Finding the biaxial strain in the (010) plane that gives MgZn5O6 (C222) a chosen mean nearest-neighbour distance

In this part I wanted to find out at which biaxial strain in the (010) plane the mean nearest-neighbour distance of MgZn5O6 (C222) reaches 1.9734 Å, within 0.0005 Å. To answer this I ran calculations with PBEsol in VASP 6.6.1. My calculations are limited to the settings -1.6, -0.8, 0, +0.8 and +1.6 %.

I began with a run at -1.6 %, which gave 1.9661 Å. The value so far was too low. Since stretching a crystal usually moves its atoms apart, I moved to 0 %, which gave 1.9712 Å. A linear estimate from the last two runs put the target at about +0.69 %. I could not use that value exactly, so I ran +0.8 % instead and obtained 1.9737 Å. Since this lies within the tolerance, I took it as the final result and stopped.